## Search for the biaxial strain in the (001) plane that gives Si5Sn (Imm2) a target maximum zone-centre phonon frequency without LO shift

At which biaxial strain in the (001) plane does Si5Sn (Imm2) have a maximum zone-centre phonon frequency without LO shift of 507.2 cm⁻¹? A deviation of up to 1.0 cm⁻¹ is accepted. The search uses PBEsol calculations run in GPAW 26.7.0. The set of accessible settings is limited to -3, -2, -1 and 0 %.

The search starts at 0 %. The result is 496.7 cm⁻¹. The first run used a setting at one end of the range. Its result was too low. Only settings on one side now remain. The next run uses -2 %. It gives 510.1 cm⁻¹. The results at -2 % and 0 % enclose the target. So -1 %, which lies between them, is tried next. It gives 503.6 cm⁻¹. The search ends without a match. The target, 507.2 cm⁻¹, falls between the results for -2 % and -1 %. These two settings are adjacent. Neither lies within the tolerance. The best result is 510.1 cm⁻¹, obtained with -2 %. Interpolating linearly gives about -1.6 %.